## The mean nearest-neighbour distance of MnGeN2 (P3m1) as a function of biaxial strain in the (0001) plane

At which biaxial strain in the (0001) plane does MnGeN2 (P3m1) have a mean nearest-neighbour distance of 1.9212 Å, within 0.0006 Å? Calculations with PBE in VASP provide the answer. It is worth keeping in mind that the runs are limited to a fixed set of settings, namely -2, -1, 0, +1 and +2 %.

The first run, at 0 %, gives 1.9195 Å. As stretching a crystal usually moves its atoms apart, and the present value is too low, the search moves towards +2 %. With this setting we obtain 1.9245 Å. A linear estimate based on the last two runs places the target at roughly +0.7 %. At +1 %, the closest setting we can use, the result is 1.9223 Å. The search therefore ends without a setting that reaches the target within the tolerance. The results for 0 % and +1 %, which sit next to each other in the range, bracket the target of 1.9212 Å, but both lie outside the tolerance. The best we can report is +1 %, with 1.9223 Å, and a linear interpolation places the target at roughly +0.6 %.